Search among crystals that contain tin for a given effective electron mass

Which of 10 crystals that contain tin has an effective electron mass of 0.464 mₑ, within 0.020 mₑ? Candidates are calculated one at a time with LDA in GPAW 26.7.0.

Earlier calculations give the minimum direct gap of each candidate:

\begin{tabular}{lrr}
\hline
candidate & structure & minimum direct gap (eV) \\
\hline
HfSiGeSnO8 & P-1 & 2.3 \\
Ge2SnO6 & C222 & 2.6 \\
Cs2SnPbI6 & Pmc2\_1 & 2.1 \\
Ba2SnS3 & P-3m1 & 1.5 \\
ZrHfSn2S8 & P3m1 & 1.4 \\
SnC & zinc blende & 1.0 \\
Ca2TiSnO6 & I4/m & 3.4 \\
Si2SnO6 & C2 & 3.6 \\
Ba2TiSnO6 & Pmm2 & 2.6 \\
SnSiO4 & I-4 & 3.7 \\
\hline
\end{tabular}

For crystals that contain tin, the effective electron mass is mostly larger where the minimum direct gap is larger, according to earlier results. The next candidate is chosen on this basis.

1. Run 1: Ba2SnS3, giving 0.332 mₑ.
2. Since the value is too low, the next candidate is Cs2SnPbI6, whose minimum direct gap is larger (2.1 eV). Result: 0.466 mₑ.

The crystal therefore meets the target 0.464 mₑ, which completes the search.